Among 9 crystals that contain sulfur, we look for a crystal whose density equals 3.16 g/cm³ within 0.10 g/cm³. Each candidate is calculated in turn with r2SCAN in VASP 6.6.1. For every candidate, the mean atomic mass is already known and appears in the following table.

| candidate | mean atomic mass (u) |
|---|---|
| Sn2Se3S (R-3m) | 84.4 |
| Zn6Cd6Te2SeS9 (P31m) | 70.4 |
| LiS (P6_3/mmc) | 19.5 |
| Mg5TeSe3S (Imm2) | 51.8 |
| ZnBeTeS (R3m) | 58.5 |
| CuAgS (Pnma) | 67.8 |
| MgCd2Se2S (P3m1) | 73.2 |
| ZrSnS4 (Pc) | 56.4 |
| CdZnS2 (R3m) | 60.5 |

In earlier results for crystals that contain sulfur, the density is mostly higher where the mean atomic mass is higher. This guides which candidate we examine next.

The search begins with Zn6Cd6Te2SeS9, which yields 4.83 g/cm³.

Being above the target, this points to a crystal with a lower mean atomic mass, and ZrSnS4, at 56.4 u, yields 4.40 g/cm³.

To bring the value down, we select Mg5TeSe3S, whose mean atomic mass of 51.8 u is lower, and obtain 3.21 g/cm³.

This crystal meets the requirement, and no further candidates need checking.